We ask at which biaxial strain in the (010) plane the strain normal to the plane of SrZr2PbO6 (Pmm2) reaches −1.1 %, within 0.1 %, and answer with MACE-MPA-0 calculations in MACE 0.3.16. Runs are available at -1.6, -0.8, +0.8 and +1.6 % and at no other setting.

A first calculation at −0.8 % gives 0.6 %. It is known that a crystal that is stretched in a plane usually gets thinner across it. As the present result is too high, the search continues with +1.6 % and finds −1.1 %. The value is close enough to the target, so the search concludes after two runs.